**Screening crystals that contain arsenic for a desired formation energy**

This search covers 10 crystals that contain arsenic. The target is a formation energy of -1.68 eV/atom, within 0.02 eV/atom, calculated with PBE+U in VASP for one candidate at a time. Earlier calculations give the volume per atom of each candidate, listed below.

| candidate | structure | volume per atom (Å³) |
|---|---|---|
| MnAg3As2O8 | C2/c | 13.6 |
| Ni2SbAsO6 | Cmcm | 13.1 |
| Fe3AsO7 | R3m | 12.6 |
| VCo2AsO7 | Cm | 12.4 |
| CoAgAs2O7 | P2_1 | 14.4 |
| MnCr2As2O10 | Fddd | 11.9 |
| Ba4GdAs2P2 | Cmce | 32.0 |
| NiCuAs2O7 | P2_1 | 13.6 |
| Co3BAsO7 | Cm | 11.8 |
| VAg2AsO6 | P-1 | 14.1 |

For crystals that contain arsenic, previous results indicate that the formation energy is mostly higher where the volume per atom is larger. Candidates are chosen accordingly.

1. The search begins with Ni2SbAsO6. Its formation energy is calculated as -1.53 eV/atom.
2. Since the result is too high, Co3BAsO7 is chosen next for its smaller volume per atom of 11.8 Å³. The result is -1.77 eV/atom.
3. The last two results, joined by a straight line, point to a volume per atom near 12.3 Å³. The closest remaining candidate, VCo2AsO7 (12.4 Å³), gives -1.79 eV/atom.
4. Against the rule of thumb, VCo2AsO7 lies further from the target. Other factors besides the volume per atom evidently play a part, and the search goes on. As the value is below the target, Fe3AsO7 is tried next, having a larger volume per atom (12.6 Å³). It yields -1.68 eV/atom.

This lies within the tolerance of the target, and the crystal is the one looked for. The search ends after four runs.